**Finding the biaxial strain in the (001) plane that gives GaAl3N4 (P-43m) a chosen volume per atom**

The biaxial strain in the (001) plane is varied until the volume per atom of GaAl3N4 (P-43m), calculated with PBE in VASP, lies within 0.020 Å³ of 10.911 Å³. The choice is limited to -2, -1, 0, +1 and +2 %, since runs are possible only there.

The first result, at -2 %, is 10.700 Å³. The value so far is too low. Since stretching a crystal usually gives it more volume, the next setting is 0 %, which gives 10.921 Å³.

That is close enough to 10.911 Å³. The search needed two runs in all. By interpolation, the value 10.911 Å³ itself lies at about -0.09 %.